This search determines the share of Ti replaced by Zr that brings the mean nearest-neighbour distance of MgTi2O5 (Cmcm) to 1.89 Å, within 0.01 Å. Calculations use r2SCAN and are performed in the unnamed plane-wave code. Runs are available only at the following settings: 0, 25, 50, 75 and 100 %.

The initial calculation at 100 % yields 2.03 Å. First run: boundary setting, value too high. Consequently only one direction is open. The next run, with 50 %, returns 1.95 Å. The change was in the right direction but too small. Continuing to 25 % gives 1.92 Å. The last step went in the right direction but not far enough. The next run is at 0 %, further on, and gives 1.89 Å. This meets the target within the tolerance, which concludes the search.